Which of 16 crystals that contain hafnium has an elastic constant C12 of 56 GPa, within 4 GPa? The elastic constant C12 is calculated with PET-MAD-S 1.6 in UPET, one candidate at a time. For each candidate, the volume per atom from earlier calculations is as follows.

| candidate | volume per atom (Å³) |
|---|---|
| Hf4CN3 (Pm-3m) | 11.8 |
| Hf3TaNb2C6 (P-3m1) | 11.7 |
| Hf2Nb2CN3 (R-3m) | 11.5 |
| Li2HfWO6 (P4/m) | 11.5 |
| Hf3CN2 (P-3m1) | 12.0 |
| Hf2TaSi3C6 (P3m1) | 12.8 |
| HfN (rock salt) | 11.6 |
| HfZn2AuPd4 (R-3m) | 15.7 |
| HfTa2SiC4 (P3m1) | 13.6 |
| ZrHf2AsC (R3m) | 17.8 |
| SrHfO3 (cubic perovskite) | 13.9 |
| HfW2N3 (P-3m1) | 10.7 |
| HfHgSbN (P3m1) | 24.7 |
| HfAl2 (P6/mmm) | 17.4 |
| HfTi2CN2 (P3m1) | 10.5 |
| HfTa2WC4 (R3m) | 11.2 |

In earlier results for crystals that contain hafnium, the elastic constant C12 is mostly lower where the volume per atom is larger. Candidates are chosen accordingly.

For HfTa2WC4, the first candidate, the elastic constant C12 is 146 GPa.

Since the value is too high, the search moves to a larger volume per atom: HfAl2 (17.4 Å³), giving 91 GPa.

Too high, hence a larger volume per atom. ZrHf2AsC, at 17.8 Å³, gives 58 GPa.

The result is within the tolerance, and this crystal is the one sought.